The task is to find the strain along [11-20] under uniaxial stress at which the volume per atom of K2PtC2 (P-3m1) reaches 24.963 Å³, within 0.020 Å³. PET-OMat-S calculations in UPET provide the answer. The setup permits calculations at 0, +1, +2 and +3 % and at no other settings.

A first calculation at +2 % returns 24.844 Å³.

The current result is too low, and stretching a crystal usually gives it more volume. The search therefore tries +3 % next and obtains 24.970 Å³. This lies within the tolerance around the target of 24.963 Å³, so the search stops after two runs.